Exercise: the pressure that gives CdPbSeS (P-6m2) a chosen volume per atom

Exercise: at which pressure does the volume per atom of CdPbSeS (P-6m2) reach 29.35 Å³, within 0.20 Å³? Calculations with LDA in VASP answer this. Only the settings 0, 1.5, 3 and 6 GPa can be used for runs.

Run 1, at 3 GPa, gives 28.30 Å³. Because pressure lowers the volume per atom, a result that is too low calls for 1.5 GPa next. It gives 29.36 Å³. This matches 29.35 Å³ within the tolerance, which ends the search.